Among 14 crystals of three elements, which one has a band gap equal to 1.2 eV, to within 0.1 eV? We answer this by calculating the band gap of candidates in turn, using PW91 in ABINIT 10.8.3. It should be borne in mind that the atomic positions and cell shapes come from a prior relaxation with PBE. The mean atomic mass of each candidate is already known and is given in the table below.

| candidate | structure | mean atomic mass (u) |
|---|---|---|
| SrZrO3 | Amm2 | 45.37 |
| ZrTiO4 | Pnc2 | 33.85 |
| Ta2Al3C4 | P6_3/mmc | 54.54 |
| VInC2 | R3m | 47.45 |
| AlIn3O6 | R3 | 46.74 |
| VTlC2 | R3m | 69.84 |
| MgGa2O4 | spinel | 32.54 |
| MgGa2O4 | Imma | 32.54 |
| Sc2Si2O7 | C2/m | 23.46 |
| GaInSb2 | P3m1 | 107.02 |
| SrAgBi | P6_3/mmc | 134.82 |
| GaAlN2 | P3m1 | 31.18 |
| InI3O9 | P6_3 | 49.19 |
| GaIn3O6 | R3 | 51.02 |

Earlier results for crystals of three elements show that those with a higher mean atomic mass mostly have a smaller band gap. We use this to guide the choice.

Starting with AlIn3O6, the calculation gives 1.6 eV. The result is above the target. The next candidate should have a higher mean atomic mass, and Ta2Al3C4, at 54.54 u, gives 0.0 eV. From a linear estimate, a mean atomic mass of about 48.69 u should hit the target. Of the remaining crystals, InI3O9 is closest at 49.19 u, and its result is 3.3 eV. Since the value is too high, we choose GaIn3O6, with a higher mean atomic mass of 51.02 u, and obtain 1.2 eV. This is the crystal that meets the target of 1.2 eV, and we stop after four runs.